Search among crystals that contain tellurium for a target density

Target: a density of 5.491 g/cm³ (within 0.050 g/cm³) among 10 crystals that contain tellurium. Candidates are calculated one at a time with PET-MAD-S 1.6+D3(BJ) using UPET. The mean atomic mass is already known for each candidate:

| candidate | mean atomic mass (u) |
|---|---|
| Bi2Sb2Te3Se3 (Pm) | 128.1 |
| Zn6Te4SeS (C222) | 84.5 |
| Cd2TeSe (Ima2) | 107.8 |
| Ga2CuAgTe3Se (P1) | 96.6 |
| ZnCdTe2 (Pmn2_1) | 108.2 |
| Mo4TeSeS6 (Pm) | 65.2 |
| TiTeO4 (Cmmm) | 39.9 |
| Ga2TeSe (R3m) | 86.5 |
| MgCd4Te3Se2 (R3m) | 101.5 |
| CdTe (P3_121) | 120.0 |

The candidates are crystals that contain tellurium. Earlier results for crystals that contain tellurium indicate that a higher mean atomic mass mostly comes with a higher density, and this guides which candidate is tried. The first candidate is Cd2TeSe, with a density of 5.700 g/cm³. The next candidate, Ga2CuAgTe3Se, has a lower mean atomic mass of 96.6 u and gives 5.929 g/cm³. With Ga2CuAgTe3Se, the result moved the wrong way despite its mean atomic mass. Other factors play a part, and the search goes on. The next candidate, Zn6Te4SeS, has a lower mean atomic mass of 84.5 u and gives 5.514 g/cm³. This crystal is the one that was looked for. No further candidates are checked.